Target: density of 18.854 g/cm³, within 0.400 g/cm³, among 11 crystals that contain platinum. Method MEAM, program LAMMPS, one candidate per run. For every candidate the mean atomic mass is known beforehand. It is given below.

| candidate | structure | mean atomic mass (u) |
|---|---|---|
| Ti3Pt | Pm-3n | 85 |
| Ni2Pt | P2_1/m | 104 |
| Co7Pt | Fm-3m | 76 |
| FePt | CsCl type | 125 |
| CuPt | CsCl type | 129 |
| Cu5Pt | P-3m1 | 85 |
| NiPt | P4/mmm | 127 |
| Ni2Pt | Cmmm | 104 |
| VPt | Pmma | 123 |
| Al4Pt | I4/m | 61 |
| NiPt7 | P2/m | 178 |

The selection was guided by earlier results for crystals that contain platinum, according to which those with a higher mean atomic mass mostly have a higher density. NiPt is calculated first: 16.215 g/cm³. Since the result is too low, CuPt follows, its mean atomic mass being higher at 129 u. It gives 16.706 g/cm³. Below target, hence a candidate with a higher mean atomic mass: NiPt7 (mean atomic mass 178 u) gives 20.260 g/cm³. Result after three runs: the interval from 129 u to 178 u is indicated for the mean atomic mass, but no candidate left untried lies inside it. The nearest value was 20.260 g/cm³, found for NiPt7. The search is recorded as ending without a match.